Which of 10 films with (11-20) faces has a surface energy of 1.27 J/m², within 0.09 J/m²? We calculated the surface energy one candidate at a time with PET-OMat-S in UPET 0.3.1. The table below lists the mean nearest-neighbour distance of each candidate, as known from earlier calculations.

```
candidate       crystal structure    film  mean nearest-neighbour distance (Å)
NaHg2(11-20)               P6/mmm  10.3 Å                                 3.14
LiAlS2(11-20)                P3m1   5.6 Å                                 2.28
MnZnTe2(11-20)                R3m   8.7 Å                                 2.65
LuF3(11-20)                 P-3m1   5.8 Å                                 2.13
Cd2TeSe(11-20)               P3m1   8.9 Å                                 2.69
CoPdO2(11-20)                R-3m   4.3 Å                                 1.90
KScTeS(11-20)                 R3m   8.1 Å                                 2.73
Li2S(11-20)              P6_3/mmc   9.7 Å                                 2.31
TaN(11-20)                WC type  13.3 Å                                 2.18
ZrTiC2(11-20)                R-3m   9.5 Å                                 2.12
```

The choice is guided by earlier results for films with (11-20) faces, in which a larger mean nearest-neighbour distance mostly came with a lower surface energy.

1. Starting with LiAlS2(11-20), we obtain 0.31 J/m².
2. Too low, so a smaller mean nearest-neighbour distance was needed next. CoPdO2(11-20), with a mean nearest-neighbour distance of 1.90 Å, yields 1.26 J/m².

With this the target of 1.27 J/m² is met within the tolerance, and this crystal is the answer.